Screening crystals that contain tantalum by maximum zone-centre phonon frequency without LO shift

Among 11 crystals that contain tantalum, the aim is to find one with a maximum zone-centre phonon frequency without LO shift of 551 cm⁻¹, within 30 cm⁻¹, by calculating the maximum zone-centre phonon frequency without LO shift with MACE-MPA-0 in MACE for one candidate after another.

The mean nearest-neighbour distance of each candidate is known from earlier calculations and is listed below.

| candidate | mean nearest-neighbour distance (Å) |
|---|---|
| Ta2Hg2O7 (Fd-3m) | 2.076 |
| Ta7W (Im-3m) | 2.855 |
| K2TaRuO6 (Fm-3m) | 2.148 |
| TaCo3Ru3Mo (P4mm) | 2.616 |
| HfTa2C3 (P-3m1) | 2.249 |
| Ta2AlRuPb4O12 (I4/mmm) | 2.110 |
| BaTa2PbO6 (P4/mmm) | 2.219 |
| TaAlPb2O6 (Fm-3m) | 2.135 |
| MgTa2SiO8 (P2) | 1.874 |
| ZrTaSi2 (P4/mmm) | 2.614 |
| TiTa2NbSi8 (Pmm2) | 2.509 |

Among crystals that contain tantalum, a larger mean nearest-neighbour distance has mostly gone with a lower maximum zone-centre phonon frequency without LO shift in earlier results, and this guides the search.

First comes Ta2AlRuPb4O12, with a maximum zone-centre phonon frequency without LO shift of 827 cm⁻¹. With the result above the target, TiTa2NbSi8 is chosen for its larger mean nearest-neighbour distance of 2.509 Å. It gives 412 cm⁻¹. Since the result is too low, the next candidate has a smaller mean nearest-neighbour distance. This is HfTa2C3, at 2.249 Å, and it gives 636 cm⁻¹. No crystal was found. According to the guiding rule and the values computed so far, the wanted structure should have a mean nearest-neighbour distance between 2.249 Å and 2.509 Å, but no untried candidate has a value in that range. The closest result was the 636 cm⁻¹ obtained for HfTa2C3.